The search is for one of 10 single layers that contain sulfur with an electron affinity of 5.195 eV, give or take 0.060 eV. Each candidate is calculated in turn with PBE in GPAW 26.7.0. The crystal structures were relaxed beforehand with PBE+D3(BJ), a different method from the one used for these values.

From previous calculations, the candidates have these values of band gap:

| candidate | band gap (eV) |
|---|---|
| ZrSeS | 0.5 |
| Hf3TiSe7S | 0.4 |
| ZrS2 | 1.0 |
| Cu2WS4 | 1.6 |
| WMoS4 | 1.8 |
| W2MoS6 | 1.8 |
| ZrHfS4 | 1.1 |
| HfSnS4 | 0.2 |
| WMoSe2S2 | 1.5 |
| GaS | 2.5 |

The choice is guided by a pattern seen earlier in single layers that contain sulfur. Those whose band gap is larger mostly have a smaller electron affinity.

Our first calculation, for WMoSe2S2, gives 3.880 eV.

That falls short of the target, which points to a smaller band gap. The choice is Hf3TiSe7S, with a band gap of 0.4 eV, and it comes out at 5.166 eV.

This is the crystal we were looking for.